The task is to identify which of 8 crystals that contain cobalt has a transverse speed of sound of 3.189 km/s, within 0.020 km/s. The transverse speed of sound is calculated for one candidate at a time with PET-OMat-S in UPET 0.3.1.

The candidates and their volume per atom, as obtained in earlier calculations, are listed in the table below.

<table>
<tr><th>candidate</th><th>structure</th><th>volume per atom (Å³)</th></tr>
<tr><td>FeCoNi2</td><td>P4/mmm</td><td>11.0</td></tr>
<tr><td>CoNiCu</td><td>C2/m</td><td>11.1</td></tr>
<tr><td>Co2Ni2Si3Ge</td><td>Pm</td><td>12.3</td></tr>
<tr><td>CoNi3Si3Ge</td><td>Pm</td><td>12.4</td></tr>
<tr><td>ThCo2</td><td>P6/mmm</td><td>17.9</td></tr>
<tr><td>TiCoP</td><td>half-Heusler</td><td>13.5</td></tr>
<tr><td>Nb3Co2NiSi3</td><td>P3m1</td><td>15.3</td></tr>
<tr><td>CoCuSi4</td><td>R-3m</td><td>13.7</td></tr>
</table>

Among crystals that contain cobalt, a larger volume per atom has in earlier results mostly gone with a lower transverse speed of sound. The choice of candidates is guided accordingly.

For Co2Ni2Si3Ge, the first candidate, the calculated transverse speed of sound is 3.221 km/s.

With the result too high, a candidate with a larger volume per atom is selected, namely CoNi3Si3Ge at 12.4 Å³. It yields 3.179 km/s.

This is the crystal in question, and no further candidates are examined.